The task: find the pressure at which Si3CO8 (C2/m) has a lattice parameter c of 4.17 Å, to within 0.01 Å. We compute with MACE-MPA-0+D3(BJ) in MACE 0.3.16. Only 0, 4, 8 and 12 GPa are available as settings for the runs.

A first run at 0 GPa returns 4.28 Å. The current result is too high. We use the fact that pressure usually shortens the lattice parameters and choose 8 GPa as the next setting. This run gives 4.20 Å. A linear estimate puts the target at about 11.0 GPa. The closest available setting is 12 GPa, which yields 4.17 Å. That is close enough to the target 4.17 Å, and the search ends. It takes three runs in total.